Search for a specified minimum direct gap among crystals that contain arsenic

Among 13 crystals that contain arsenic, a crystal with a minimum direct gap of 1.774 eV within 0.060 eV is sought. The minimum direct gap is obtained for one candidate after another from RPBE calculations in SIESTA 5.4.2. Structural relaxation was carried out in advance with PBE, not with the method used for the values reported here.

The table below lists the known mean atomic mass for each candidate.

```
candidate    structure  mean atomic mass (u)
AlInSbAs          Pmm2                 84.62
KMgAs           P4/nmm                 46.11
Al2AsP              Pm                 39.96
AlAs          wurtzite                 50.95
Al7As4P3            C2                 41.53
GaAs          wurtzite                 72.32
Ga2AsP             R3m                 61.34
Al2Ga4As3P3       P3m1                 54.21
Y4AsClO4          C2/m                 53.00
Al2In2AsP3         R3m                 56.43
NbAsO5          P4/nmm                 35.40
Al5As4P           Imm2                 46.56
Al4GaAs5          Imm2                 55.23
```

Within crystals that contain arsenic, earlier results show a smaller minimum direct gap for most of those with a higher mean atomic mass. This serves as a guide in choosing among the candidates. The initial candidate is GaAs, which gives 0.344 eV. Since the result falls short of the target, the next candidate should have a lower mean atomic mass. This is Al5As4P (46.56 u), which gives 1.578 eV. Using a linear estimate from the last two results, the target corresponds to a mean atomic mass of about 42.47 u. Al7As4P3 is closest with 41.53 u, and its calculation yields 1.813 eV. The search is therefore complete, with this crystal as the result after three runs.